At which pressure does the density of ZrTiPb2O6 (P4/mmm) come to 8.353 g/cm³, within 0.020 g/cm³? This is answered by r2SCAN+rVV10 calculations carried out in the unnamed code. Runs are restricted to 0, 2.5, 5 and 7.5 GPa, and no other settings can be used.

At 5 GPa, a value of 8.411 g/cm³ is obtained.

It is known that pressure raises the density. With the current value too high, 2.5 GPa was therefore chosen next, and 8.307 g/cm³ was obtained. The target of 8.353 g/cm³ is bracketed by the adjacent settings 2.5 GPa and 5 GPa, neither of which is close enough. The best available result is therefore 8.307 g/cm³, from 2.5 GPa. A straight line between the two results reaches 8.353 g/cm³ at approximately 3.6 GPa.